A crystal with an electronic permittivity of 3.26, to within 0.10, is to be found among 10 crystals that contain fluorine. Each candidate is calculated in turn with PBEsol in Quantum ESPRESSO 7.5.

The following table lists the candidates together with their band gap, taken from earlier calculations.

```
candidate     structure  band gap (eV)
BaLiTeF          P4/nmm           2.53
LaOF       half-Heusler           4.98
Cs3NaF4           Pm-3m           4.43
Ba2BrClF2          P4mm           4.97
CsKSnF6            P3m1           5.47
Cs2NaYF6          Fm-3m           7.08
K2NaAlF6          Fm-3m           7.00
AlGaF6              R-3           6.08
CsKSiF6           F-43m           7.16
ZrHfN2F2          P-4m2           3.42
```

Among crystals that contain fluorine, a larger band gap has mostly been found together with a lower electronic permittivity in earlier results, and the selection was guided accordingly.

First, BaLiTeF is calculated, giving an electronic permittivity of 4.86. The last value lies above the target. Moving to a larger band gap, Ba2BrClF2 (4.97 eV) is calculated, and 3.20 is obtained. The target of 3.26 is matched within the tolerance by this crystal, and the search was closed after two runs.